For MgSiO3 (C2/c), the biaxial strain in the (001) plane is varied until the volume per atom equals 11.161 Å³ within 0.020 Å³. Each run is a rigid-ion Morse calculation in LAMMPS. The accessible settings are limited to -0.75, 0, +0.75 and +1.5 %.

The first run, at 0 %, gives 11.041 Å³.
The current value is too low. Since stretching a crystal usually gives it more volume, the next run uses +1.5 %. It gives 11.296 Å³.
A straight line through the last two runs reaches the target at about +0.71 %. The nearest available setting is +0.75 %, which gives 11.169 Å³.
The result meets the target of 11.161 Å³ within tolerance. The search ends after three runs.